For MgZnSeS (P3m1), the thickness of a film with (11-20) faces that gives a band gap of 4.094 eV within 0.040 eV is determined with HSE06@PBE, using GPAW 26.7.0. All structures had previously been relaxed using PBE. Runs are possible only at the following settings: 4, 6.1, 8.1 and 10.1 Å.

At 6.1 Å, a value of 3.623 eV is obtained in the first run. The value falls short of the target. Since the direction is not known from a single run, a second run is made at 10.1 Å, giving 3.396 eV.

The change moved away from the target. The next run is therefore made on the other side, at 4 Å, giving 4.107 eV. This is within the tolerance, and the search ends after three runs.